**A crystal with a specified ionisation energy from among films with (100) faces that contain arsenic**

We sought which of 11 films with (100) faces that contain arsenic has an ionisation energy of 5.83 eV, within 0.03 eV, calculating the ionisation energy one candidate at a time with r2SCAN in GPAW. The geometries were taken from earlier relaxations performed with PBEsol.

For each candidate, the table below gives the band gap obtained in earlier calculations.

```
candidate,crystal structure,film,band gap (eV)
Al5As4P(100),Imm2,6.0 Å,0.5
AlGa2As2P(100),I-4m2,5.9 Å,0.5
Ga2AsCl(100),Pmn2_1,4.0 Å,1.5
Ga3As2P(100),Imm2,7.9 Å,1.3
Al2In3As5(100),Imm2,4.2 Å,1.9
Al4GaAs5(100),Imm2,4.0 Å,2.2
Ga2AsP(100),Pmn2_1,3.9 Å,2.0
GaIn2As3(100),I-4m2,6.3 Å,0.5
AlGa2AsP2(100),I-4m2,7.8 Å,1.4
MgAs2O6(100),P4_2/mnm,6.7 Å,2.7
Ga4InAs5(100),I-4,4.6 Å,0.7
```

The choice among the candidates is guided by earlier results for films with (100) faces that contain arsenic, in which a larger band gap mostly came with a higher ionisation energy.

Calculated first, Ga3As2P(100) has an ionisation energy of 5.36 eV.

Being too low, this led us to a candidate with a larger band gap, namely Ga2AsCl(100) (1.5 eV), for which the calculation gives 5.46 eV.

A linear estimate from the last two results places the target near a band gap of 2.2 eV. The closest remaining candidate is Al4GaAs5(100), with 2.2 eV. It gives 5.82 eV.

This crystal is therefore the one that was looked for, and the search ends after three runs.